The question for SiGe (zinc blende) is at which share of Si replaced by Sn its density reaches 4.5 g/cm³, within 0.1 g/cm³. We are answering it with PBEsol calculations in the unnamed code. The available settings are 0, 25, 50, 75 and 100 %, and nothing in between can be run.

We started at 75 % and got 5.3 g/cm³.

That is too high, and one run doesn't tell us which way to go, so we tried 100 % next. It gives 5.6 g/cm³.

From the last two points, a straight line hits the target at roughly 8 %. The closest setting on offer is 0 %, with a result of 3.9 g/cm³.

Drawing a straight line through the last two results puts the target near 35 %. We ran the closest available setting, 25 %, and got 4.5 g/cm³.

This is close enough to the target of 4.5 g/cm³, and we stop after four runs.